**Target transverse strain of Zn2SeS (P3m1): determination of the required strain along [11-20] under uniaxial stress**

For Zn2SeS (P3m1), the strain along [11-20] under uniaxial stress giving a transverse strain of -0.43 % within 0.04 % is located with PET-OMat-S calculations in UPET 0.3.1. Runs are restricted to -1.5, -0.75, +0.75 and +1.5 %, and no other settings can be used.

The first run, at -1.5 %, gives 0.40 %. It is known that a crystal that is stretched in one direction usually shrinks across it. With the current value too high, +0.75 % was therefore chosen next, and -0.22 % was obtained. A linear estimate from the last two runs puts the target near +1.51 %. At +1.5 %, the closest setting available, -0.44 % is obtained. The target of -0.43 % is thus met within the tolerance, and the search is concluded after three runs.